Using PBE in the unnamed plane-wave code, I searched for the isotropic strain at which the calculated shortest interatomic distance of WC (P-6m2) equals 2.126 Å to within 0.002 Å. Calculations can be carried out only at the following settings: -3.88, -3.67, -0.89, -0.59, -0.52, 0, +1.75, +2.58 and +5.47 %.

My first run used 0 % and gave a value of 2.207 Å. Given that stretching the lattice lengthens the bonds, and that the value so far was too high, the appropriate next setting was -3.67 %. At this setting I found 2.126 Å. The result agrees with the target within the tolerance, and the search was complete after two runs.